Screening crystals that contain aluminium by minimum direct gap

We search 12 crystals that contain aluminium for a minimum direct gap of 2.1 eV within 0.2 eV, computing one candidate at a time with HSE06 in the unnamed plane-wave code. Before these calculations, another method, PBEsol, relaxed the structures. For each candidate you already know the mean atomic mass, as listed here.

<table>
<tr><th>candidate</th><th>structure</th><th>mean atomic mass (u)</th></tr>
<tr><td>AlGa4As3P2</td><td>I-4m2</td><td>59</td></tr>
<tr><td>ScAlIn4As5N</td><td>P3m1</td><td>77</td></tr>
<tr><td>Ba2TaAlO6</td><td>Fm-3m</td><td>58</td></tr>
<tr><td>Ba2NbAlO6</td><td>P4/mmm</td><td>49</td></tr>
<tr><td>AlInSbAs</td><td>P3m1</td><td>85</td></tr>
<tr><td>Al5B2Sb2As5</td><td>R3m</td><td>55</td></tr>
<tr><td>AlIn5Sb6</td><td>P3m1</td><td>111</td></tr>
<tr><td>LaAl2BiO6</td><td>I-42m</td><td>50</td></tr>
<tr><td>Al2B4AsP5</td><td>Pmm2</td><td>27</td></tr>
<tr><td>MnAl2O4</td><td>spinel</td><td>25</td></tr>
<tr><td>Al2Ga3P5</td><td>R3m</td><td>42</td></tr>
<tr><td>ScAlN2</td><td>Pna2_1</td><td>25</td></tr>
</table>

Earlier results for crystals that contain aluminium show that a higher mean atomic mass mostly goes with a smaller minimum direct gap. We use this to choose the next candidate.

You start with AlIn5Sb6, which gives 0.6 eV. To raise the value, you take AlInSbAs, with a lower mean atomic mass (85 u), and obtain 0.6 eV. The result lies below the target. You move to a lower mean atomic mass and pick AlGa4As3P2 (59 u), which yields 2.1 eV. The value is close enough to 2.1 eV, so this crystal is the answer.